The ionisation energy is calculated with PBE0@PBE in GPAW for one candidate at a time, until one of 13 films that contain carbon gives 7.77 eV within 0.10 eV. Relaxation of the crystal structures had been carried out with PBE in advance. The table below lists the band gap of every candidate, as obtained in earlier calculations.

```
candidate       crystal structure             film  band gap (eV)
SiC(11-20)               wurtzite  4.6 Å, H-capped          5.417
LiBC(11-20)              P6_3/mmc            8.2 Å          2.419
Al2CS(11-20)                  R3m            6.9 Å          2.659
Na4ZrCO6(100)                  C2            4.7 Å          4.639
SrCO3(110)                   Pnma            5.6 Å          5.999
TaGaC2(11-20)                 R3m            5.2 Å          1.431
Li2CN2(100)                I4/mmm            7.4 Å          5.292
Si2CN4(100)                  Aea2           11.1 Å          5.866
SiC3(11-20)                   R3m            5.7 Å          1.915
ZrCdSeC(11-20)               P3m1            8.0 Å          2.173
Li2CO3(001)                  C2/c            8.7 Å          7.438
SiSnC2(11-20)                P3m1            6.7 Å          2.137
SiCO4(010)                     Cc           11.7 Å          6.025
```

In choosing among the candidates, use is made of the observation that, for films that contain carbon, a larger band gap mostly goes with a higher ionisation energy.

First, ZrCdSeC(11-20) is calculated. Its ionisation energy is 5.27 eV.

The result is too low. Li2CN2(100), whose band gap is larger at 5.292 eV, follows and gives 6.16 eV.

Since the value is too low, Li2CO3(001) is calculated next for its larger band gap of 7.438 eV. The result is 7.89 eV.

Too high. A smaller band gap is chosen next, that of SiCO4(010) (6.025 eV), which yields 10.15 eV.

The result for SiCO4(010) moved away from the target, against the rule of thumb, so the band gap is not all that counts. The search is continued. Since the value is too high, SiC(11-20) is calculated next for its smaller band gap of 5.417 eV. The result is 6.52 eV.

A straight line through the last two points meets the target at a band gap of about 5.626 eV. The nearest remaining crystal is Si2CN4(100) (5.866 eV), which gives 7.83 eV.

With six runs made in total, this crystal is identified as the one sought.